At which pressure does the lattice parameter c of InAgSe2 (I-42d) come to 11.67 Å, within 0.04 Å? This is answered with PBE in GPAW. The calculations cover only the settings 0, 1.5, 3 and 6 GPa.

The first run, at 0 GPa, gives 12.05 Å. The next run uses 3 GPa and gives 11.80 Å. This choice follows from the last result, which was too high, and from the fact that pressure usually shortens the lattice parameters. A straight line through the last two points crosses the target at about 4.6 GPa. The run at 6 GPa, the nearest setting, gives 11.58 Å. Between 3 GPa and 6 GPa there is no further setting. The target of 11.67 Å falls between their results, but neither lies within the tolerance. So the search stops here. The closer one is 6 GPa, giving 11.58 Å. A linear estimate places the target at about 4.8 GPa.